In this exercise I search 12 crystals that contain niobium for a density of states near the Fermi level of 0.15 states/eV per atom, within 0.03 states/eV per atom, calculating one candidate at a time with PBE in VASP 6.6.1.

Earlier calculations give the mean nearest-neighbour distance for each candidate, as listed here.

| candidate | structure | mean nearest-neighbour distance (Å) |
|---|---|---|
| NbIr | Pmma | 2.7775 |
| HfNb2SiC2 | P3m1 | 2.3009 |
| Ta3Nb2Ru5 | P2/m | 2.6609 |
| NbIr | P4/mmm | 2.8117 |
| Nb5CN4 | R-3m | 2.2006 |
| NbVN2 | P-6m2 | 2.1197 |
| HfNbSiC | R3m | 2.3550 |
| NbW3C4 | Imm2 | 2.2043 |
| NbGaGeC | R3m | 2.1617 |
| BaCaNb2O6 | P4mm | 2.1682 |
| YHfNbAl | Pmm2 | 3.0037 |
| Sr2NbAsO6 | P4/mmm | 2.1595 |

I choose the candidates using a trend from earlier results: among crystals that contain niobium, the density of states near the Fermi level is mostly higher where the mean nearest-neighbour distance is larger.

The first candidate is NbIr (P4/mmm), and its density of states near the Fermi level comes out as 0.83 states/eV per atom. Since the value is too high, I move to Nb5CN4, whose mean nearest-neighbour distance is smaller at 2.2006 Å. The result is 0.49 states/eV per atom. I need a lower value, so I go to a crystal with a smaller mean nearest-neighbour distance. For NbVN2, with 2.1197 Å, I get 0.15 states/eV per atom. This is the crystal I was looking for, so the search ends after three runs.